# Screening sheets that contain hafnium for a target value of ionisation energy

The question here is which of 12 sheets that contain hafnium has an ionisation energy of 5.75 eV, within 0.03 eV. The ionisation energy is calculated with LDA in SIESTA, for one candidate at a time. Before these calculations were made, the structures had been relaxed with a different method, PBE+D3(BJ). As a starting point, the following table lists the band gap for each candidate, as known from earlier calculations.

| candidate | form | band gap (eV) |
|---|---|---|
| HfPtSe4 | 2 layers | 0.39 |
| HfSn2Se6 | single layer | 0.22 |
| ZrHf3Se8 | single layer | 0.41 |
| HfS2 | 5 layers | 0.84 |
| ZrHfSe4 | 4 layers | 0.20 |
| ZrHfSnSe6 | 2 layers | 0.24 |
| ZrHf2S6 | single layer | 1.01 |
| Hf2TiSnS8 | single layer | 0.49 |
| Hf3TeSe5 | single layer | 0.27 |
| ZrHf4S10 | 2 layers | 0.91 |
| HfSe2 | turned 180°, Se over a hollow | 0.44 |
| Zr2HfSe6 | single layer | 0.37 |

For sheets that contain hafnium, earlier results suggest a simple guide: a larger band gap usually comes with a higher ionisation energy. The choice of candidates follows this rule. Taking HfPtSe4 as the first candidate, we obtain an ionisation energy of 5.52 eV. To raise the result, a crystal with a larger band gap is chosen, namely HfSe2 at 0.44 eV, and it yields 6.37 eV. Taking the last two results as lying on a straight line, one expects the target near a band gap of 0.40 eV. We therefore calculate ZrHf3Se8, whose band gap of 0.41 eV is the closest left, and obtain 5.74 eV. That agrees with 5.75 eV within the tolerance, so this crystal is the one we were looking for.